We screen 11 crystals of space group P3m1 for a minimum direct gap of 2.64 eV, allowing 0.05 eV, with sequential LDA calculations in CP2K 2026.2. Before computing these values, we optimize the structures with PBE.

All candidates come with a known mean atomic mass, given in the following table.

| candidate | mean atomic mass (u) |
|---|---|
| ZnCdHgS3 | 79.09 |
| YAl4BN6 | 24.31 |
| Sc2CS | 33.50 |
| ZnPb2Te2S | 127.84 |
| Mg3Zn2CdO6 | 34.34 |
| Ga3InN4 | 47.50 |
| Al3InP4 | 39.96 |
| ZnCd2SeS2 | 72.22 |
| Mg2ZnTe2S | 66.88 |
| Al3InB2N6 | 25.12 |
| Zn2TeSe | 84.33 |

The choice of candidates follows a trend seen in earlier results for crystals of space group P3m1. In these, a higher mean atomic mass usually comes with a smaller minimum direct gap.

The search begins with Sc2CS, which yields 1.27 eV.

The result lies below the target, which points to YAl4BN6 with its lower mean atomic mass of 24.31 u. It yields 2.61 eV.

With this result inside the tolerance, the search identifies this crystal and concludes after two runs.